### Picking from crystals that contain arsenic by volume per atom

The aim is a crystal with a volume per atom of 24.7 Å³, within 0.5 Å³, chosen from 8 crystals that contain arsenic. Candidates are calculated one by one with PBE in the unnamed code. What I have to start with is the mean atomic mass of each candidate, listed below.

```
candidate     structure  mean atomic mass (u)
AsTe2         CdI2 type                   110
AsP2        cubic Laves                    46
Si2As      antifluorite                    44
Ga3AlAs4             Cm                    67
As2Te          I4_1/amd                    92
GaAl3As4             Pm                    56
SbAs        zinc blende                    98
As2F3             P-3m1                    41
```

I rely on a pattern seen earlier for crystals that contain arsenic: those with a higher mean atomic mass mostly show a larger volume per atom. Starting with AsTe2, I get 28.2 Å³. Too high, then. I move to As2Te, whose mean atomic mass is lower at 92 u, and get 24.6 Å³. This is near enough to 24.7 Å³, and I take this crystal as the one sought.